**A target density for TaMo6 (Fmmm) and the strain along [010] under uniaxial stress that yields it**

Which strain along [010] under uniaxial stress gives TaMo6 (Fmmm) a density of 11.050 g/cm³? A result within 0.007 g/cm³ counts as a hit. Runs are made with PBE in VASP. Only a fixed set of settings is available. These are 0, +1, +2 and +3 %.

The first run is at 0 %. It gives 11.140 g/cm³.
So far the result is too high. Since stretching a crystal usually lowers its density, we move to +2 %. The result is 11.052 g/cm³.
This result matches 11.050 g/cm³ within the tolerance. So the search is complete.